The aim here is to find the biaxial strain in the (0001) plane at which ZrTiS4 (P-3m1) has a volume per atom of 19.9 Å³, to within 0.1 Å³. The runs were done with LDA in VASP 6.6.1. Calculations are available only at the following settings: 0, +1, +2 and +3 %.

At +3 %, the starting point, the result is 20.2 Å³. The value so far is too high. Since stretching a crystal usually gives it more volume, the next setting to try is +1 %, which gives 19.6 Å³.

A straight-line estimate through the last two runs lands at about +2.0 %. Since +2 % is the nearest available setting, that was run next, giving 19.9 Å³. That meets the target within the tolerance, which ends the search after three runs.